Search over pressure for LiScF4 (R-3m). Target mean nearest-neighbour distance: 2.0885 Å ± 0.0030 Å. Method PET-OMat-S, program UPET. The grid of settings is fixed at 0, 2.5, 5 and 7.5 GPa, so every run has to use one of these.

The first calculation, at 0 GPa, returns 2.1243 Å.

Current result: too high. Because pressure usually brings the atoms closer together, 5 GPa is the setting to try next. The run gives 2.0886 Å.

This is within tolerance of the target, so the search ends.